Which biaxial strain in its plane gives CaPb3I8 (single layer) a minimum direct gap of 3.53 eV? A deviation of up to 0.01 eV is accepted. The minimum direct gap is calculated with r2SCAN+rVV10 in the unnamed code. The choice of setting is limited to 0, +0.75, +1.5 and +3 %.

The first run, at 0 %, gives 3.56 eV. The result is too high, and the first run sat at the edge of the range. So only one direction is left. Running +1.5 % gives 3.51 eV. By a linear estimate, the target lies at about +0.90 %. The closest available setting is +0.75 %, and it gives 3.53 eV. The target is 3.53 eV, and this result lies within the tolerance. We stop here.